Calculations with PBEsol in Quantum ESPRESSO are used to find the biaxial strain in the (001) plane at which the volume per atom of FePd6Sb (P4/mmm) comes to 15.00 Å³, allowing a deviation of 0.02 Å³. The available settings are restricted to -1.5, 0, +1.5 and +3 %, and no intermediate values can be computed.

A first calculation at +1.5 % yields 15.16 Å³. The value obtained so far is too high. Since stretching a crystal usually gives it more volume, the next run is made at −1.5 %, which gives 14.85 Å³. Drawing a straight line through the two most recent results, one expects the target at roughly 0.0 %. At 0 %, the nearest setting to this, the value is 15.01 Å³. The result is thus close enough to the target, and the search is complete after three runs.